AuBr (P4_2/ncm): setting the minimum direct gap through the choice of biaxial strain in the (001) plane

I searched for the biaxial strain in the (001) plane that gives AuBr (P4_2/ncm) a minimum direct gap of 1.745 eV, accepting a deviation of 0.008 eV. All runs used r2SCAN+D3(BJ) with VASP. The crystal structures had been relaxed with PBE+D3(BJ) before these calculations. It should be said that the calculations are restricted to -1.6, -0.8, 0, +0.8 and +1.6 %.

At 0 %, the calculation gives 1.832 eV.
The value is above the target. Since one point does not indicate the direction, I tried −0.8 % next, which gave 1.789 eV.
Drawing a straight line through the two most recent points puts the target near −1.62 %, so the next run is at −1.6 %, the closest setting available, and it yields 1.747 eV.
With the result inside the tolerance, the search stops at this point.